Target: a surface energy of 0.645 J/m², within 0.060 J/m². Candidates: 10 films with (11-20) faces. Method: PBEsol in GPAW 26.7.0, one candidate per run.

Earlier calculations provide these mean nearest-neighbour distances for the candidates:

```
candidate        crystal structure   film  mean nearest-neighbour distance (Å)
SnGeSiC(11-20)                P3m1  3.7 Å                                 2.00
Ge3C(11-20)                  P-6m2  5.4 Å                                 2.09
K2Sn2TeC(11-20)               P3m1  3.8 Å                                 2.72
GeSnPbC(11-20)                 R3m  8.1 Å                                 2.29
Pb2TeS(11-20)                 P3m1  6.5 Å                                 2.77
GeSnPCl(11-20)                 R3m  7.8 Å                                 2.51
Si2PbC3(11-20)                P3m1  4.9 Å                                 1.85
ScTaC2(11-20)                 R-3m  4.8 Å                                 2.16
GaInTe2(11-20)                R-3m  6.4 Å                                 2.81
Cs2NaBr3(11-20)              P-3m1  9.5 Å                                 3.19
```

Among films with (11-20) faces, earlier results link a larger mean nearest-neighbour distance to a lower surface energy in most cases. The search uses this.

First calculated is GeSnPCl(11-20): 0.362 J/m². Too low, so the search moves to a smaller mean nearest-neighbour distance and takes GeSnPbC(11-20) (2.29 Å), which yields 0.685 J/m². The search ends here. This crystal meets the target of 0.645 J/m².